Finding the biaxial strain in the (0001) plane at which GaTlTeSe (P-6m2) has the desired in-plane stress

This search concerns GaTlTeSe (P-6m2): which biaxial strain in the (0001) plane brings its in-plane stress to -1.18 GPa, within 0.20 GPa? Each run is a calculation with PBE+D3(BJ) in GPAW. Only the settings -3, -1.5, +1.5 and +3 % are available for runs.

The search begins at +3 %, with a result of 1.85 GPa. As more stretching needs more tensile stress, and the present result is too high, the setting +1.5 % lies on the appropriate side. Its run gives 0.99 GPa. Moving in the same direction, the next run is made at -3 %, since the last step fell short. The result is -2.32 GPa. The last two runs, joined by a straight line, point to about -1.5 %. At -1.5 %, the nearest setting available, the result is -1.13 GPa. Since this is within the tolerance, the search is closed, having taken four runs in total.